The aim here is to find the share of Hf replaced by Zr at which the lattice parameter a of Hf4CN3 (Cmmm) reaches 6.398 Å within 0.001 Å, using PBEsol calculations in VASP. Runs are available at 0, 6.25, 12.5 and 25 % and at no other settings, which means the setting in question can only be one of these.

Starting at 0 %, the calculation gives 6.393 Å. With the first run placed at an extreme setting and its result too low, the remaining choices all lay on one side of it. The search therefore continued with 12.5 %, and the result there was 6.405 Å.

A linear estimate from the last two results places the target near 5.2 %. The closest setting available is 6.25 %, where the value is 6.398 Å. Since the value is within the tolerance, the search ends at this run, having used three runs in total.

Taken together, the runs described above are summarized below in the order of their execution.

| share replaced (%) | a (Å) |
|---|---|
| 0 | 6.393 |
| 12.5 | 6.405 |
| 6.25 | 6.398 |